The task was to find which of 14 crystals of three elements had a mean nearest-neighbour distance of 2.047 Å, within 0.040 Å. The mean nearest-neighbour distance was calculated with MACE-MPA-0 in MACE for one candidate at a time.

The mean atomic mass of each candidate was already known and is listed below.

| candidate | structure | mean atomic mass (u) |
|---|---|---|
| Al3InN4 | P-43m | 31 |
| Sc2AlSi2 | Immm | 35 |
| EuFe2As2 | I4/mmm | 83 |
| CdSnS2 | R-3m | 74 |
| LiCdO2 | R-3m | 38 |
| In8As7P | I-42m | 92 |
| HgCdTe2 | R3m | 142 |
| TiCu2Au | P4/mmm | 93 |
| FeNi2B3 | C2/m | 34 |
| Ba2SiGe | Amm2 | 94 |
| ZrCoF6 | Fm-3m | 33 |
| Si7Ge2C | Cm | 35 |
| InAuTe2 | R3m | 142 |
| GdAlO3 | cubic perovskite | 46 |

Previous results for crystals of three elements pointed to a larger mean nearest-neighbour distance in those with a higher mean atomic mass, and this served as the guide for the search. The calculation for the first candidate, Si7Ge2C, gave 2.207 Å. Because the last result was too high, ZrCoF6, with a lower mean atomic mass of 33 u, was calculated next and gave 2.044 Å. This crystal met the requirement, and no further candidates were checked.